# Selection of a crystal by formation energy from crystals that contain aluminium

To find which of 10 crystals that contain aluminium reaches a formation energy of -0.3853 eV/atom to within 0.0700 eV/atom, candidates were calculated in turn using LDA as implemented in SIESTA. The candidates and their mean nearest-neighbour distance, as known from earlier calculations, are set out below.

<table>
<tr><th>candidate</th><th>mean nearest-neighbour distance (Å)</th></tr>
<tr><td>Nb6AlSb (Pm-3)</td><td>2.6100</td></tr>
<tr><td>SrHfAl2O6 (P4/mmm)</td><td>1.9540</td></tr>
<tr><td>YScAl2N4 (Pmm2)</td><td>2.0872</td></tr>
<tr><td>Al5InN6 (P3m1)</td><td>1.8944</td></tr>
<tr><td>NbAlRu2 (P4/mmm)</td><td>2.6280</td></tr>
<tr><td>Al4As3P (Cm)</td><td>2.4049</td></tr>
<tr><td>TaAl5 (P-3m1)</td><td>2.7958</td></tr>
<tr><td>TiTaAlC (P6_3mc)</td><td>2.2845</td></tr>
<tr><td>AlGaCu2S4 (I-4)</td><td>2.2643</td></tr>
<tr><td>Al4CuIr (Pmmn)</td><td>2.4933</td></tr>
</table>

In earlier results for crystals that contain aluminium, the mean nearest-neighbour distance and the formation energy mostly rise together, and this relation guided which candidate came next.

Starting with Al4As3P, the calculation gives a formation energy of -0.5209 eV/atom.

Since the value falls short of the target, the next candidate is Nb6AlSb, whose mean nearest-neighbour distance is larger at 2.6100 Å. Its result is -0.2252 eV/atom.

Drawing a straight line through the last two points suggests a mean nearest-neighbour distance of roughly 2.4990 Å, and Al4CuIr, at 2.4933 Å, is the closest candidate left. Its value is -0.4168 eV/atom.

Its result meets the target of -0.3853 eV/atom within the tolerance, which identifies it as the crystal sought.